Candidate by candidate, PBEsol+D3(BJ) calculations in SIESTA test 13 crystals that contain gallium for a minimum direct gap within 0.10 eV of 0.66 eV.

Earlier work has calculated the mean nearest-neighbour distance for all candidates. The table lists them.

```
candidate   structure  mean nearest-neighbour distance (Å)
Al2GaSb2As       P3m1                               2.5466
GaIn3P4           R3m                               2.4625
GaInSe2           R3m                               2.5560
GaCuS2          I-42d                               2.2614
Ga7Sb4P3         Imm2                               2.4891
Al3GaO6            R3                               1.8697
Ga3AlN4         I-42m                               1.9076
Ga4SbAsP2          Cm                               2.3942
Ga2TeSe         P-6m2                               2.4955
AlGa3P4         I-42m                               2.3503
Ga2SeS             Cm                               2.3763
AlGaInP3           Cm                               2.3807
LuGaO3       P6_3/mmc                               1.9812
```

For crystals that contain gallium, earlier results link the two properties in opposite directions: where the mean nearest-neighbour distance is larger, the minimum direct gap is mostly smaller. That pattern steers the search.

We begin with Ga2SeS, which gives 1.15 eV. Since the value lies above the target, we choose GaIn3P4 for its larger mean nearest-neighbour distance, 2.4625 Å. Its result is 0.65 eV. That matches the target of 0.66 eV, and the search ends after two runs.